**Worked example: choosing among crystals that contain silicon by band gap**

In this exercise we search among 10 crystals that contain silicon for one whose band gap is 1.51 eV within 0.30 eV. Each candidate is calculated in turn with PBE0@PBE in GPAW. The crystal structures used here had been relaxed beforehand with another method, LDA. The mean atomic mass is already known for every candidate and is listed in the table below.

| candidate | structure | mean atomic mass (u) |
|---|---|---|
| SiGe2SnO8 | C2/m | 35 |
| SiGeSe2S2 | P1 | 54 |
| SiGeO4 | P-42_1m | 27 |
| SiGe3Se4S4 | P1 | 58 |
| Sr4SiIBr3 | P-43m | 83 |
| Mg2SiGeO6 | R3 | 25 |
| SiO2 | P4_2/mnm | 20 |
| Si2CO6 | C2 | 18 |
| SiC | R-3m | 20 |
| Mg4Si3GeN8 | P1 | 23 |

For crystals that contain silicon, earlier results indicate that mean atomic mass and band gap mostly run against each other. A higher mean atomic mass tends to mean a smaller value of band gap, and we let this steer the search.

We start with SiGeSe2S2, for which the calculation gives 3.01 eV. We are above the target and therefore move to a higher mean atomic mass. For SiGe3Se4S4, at 58 u, we find 3.00 eV. This is too high, so we turn to a crystal with a higher mean atomic mass: Sr4SiIBr3, whose mean atomic mass is 83 u. It gives 1.33 eV. With this result the search ends, since the crystal matches the target of 1.51 eV.